Calculations with PBEsol in VASP 6.6.1, made for one candidate at a time, are used to identify which of 8 crystals of space group P3m1 has an electronic permittivity of 7.410, within 0.200. For each candidate, the band gap is known from earlier calculations and is given here.

```
candidate    band gap (eV)
LaYS3                 2.04
RbKGeF6               6.02
Si2SnC3               0.63
CsTiTlCl6             2.18
Al3As2P               1.26
CdPb2Te2Se            0.77
ZrHfTiPb3O9           2.75
Mg3AsP                1.01
```

Previous results show a trend within crystals of space group P3m1: a larger band gap mostly goes with a lower electronic permittivity. The search uses this to choose.

As a starting point, CsTiTlCl6 is calculated, giving an electronic permittivity of 3.947. This is too low, so a crystal with a smaller band gap comes next: Si2SnC3, whose band gap is 0.63 eV. It gives 7.894. From a straight line through the two latest points, a band gap of about 0.82 eV is expected to meet the target. Next comes CdPb2Te2Se, whose band gap of 0.77 eV is the closest available, with a result of 9.240. For CdPb2Te2Se, the result departs from the target instead of approaching it, so the band gap alone does not decide the outcome. The search goes on. Since the result exceeds the target, the next candidate is LaYS3, with a larger band gap of 2.04 eV. Its result is 7.448. Since its value falls within the tolerance, this crystal is the one sought.